We seek the biaxial strain in the (010) plane at which HfGeO4 (Cmmm) has a minimum direct gap of 1.83 eV, to within 0.02 eV. The minimum direct gap is calculated with PW91 using PySCF. The crystal structures were relaxed beforehand with PBEsol. Consider only -2.4, -1.6, -0.8 and 0 %, since runs at any other setting are not possible here.

A first calculation at 0 % gives 1.60 eV.
The first value is too low, and it was obtained at an end of the range. Only one direction is left. Setting -0.8 % gives 1.72 eV.
A linear estimate based on the last two runs gives about -1.53 %. At -1.6 %, the nearest available setting, the result is 1.83 eV.
The value is accepted. In total, three runs were made.